A search among crystals of space group I-4m2 for a given formation energy

To find a crystal among 10 crystals of space group I-4m2 whose formation energy equals -1.95 eV/atom within 0.08 eV/atom, we calculated the formation energy candidate by candidate using PBEsol in VASP. Earlier calculations provide the volume per atom for each candidate, and these values are collected in the following table.

```
candidate  volume per atom (Å³)
Cd2Co3O5                 12.764
InAu2Pd                  17.050
VWO4                     10.229
WMoB2                    10.231
AlGa2Bi3                 31.829
LaMnCoSi2                15.889
YGeSbTe4                 31.212
ZrHf2TiN4                11.036
ZrSiO4                   11.409
Al2GaAs3                 22.865
```

For crystals of space group I-4m2, a larger volume per atom has mostly been found alongside a higher formation energy in earlier results, which informed the order in which candidates were examined.

1. The initial calculation, for YGeSbTe4, gives -0.46 eV/atom.
2. As the value lies above the target, the search continued with InAu2Pd, which has a smaller volume per atom of 17.050 Å³ and gives -0.28 eV/atom.
3. Contrary to the rule of thumb, the result for InAu2Pd moved away from the target, indicating that the volume per atom is not the sole factor, and the search continued with the remaining candidates. As the value lies above the target, the search continued with VWO4, which has a smaller volume per atom of 10.229 Å³ and gives -2.19 eV/atom.
4. Going by a linear estimate through the last two results, the target lies at a volume per atom near 11.086 Å³. Among the remaining crystals, ZrHf2TiN4 is closest with 11.036 Å³, and it gives -1.94 eV/atom.

This candidate is accordingly the crystal in question, which brought the search to an end.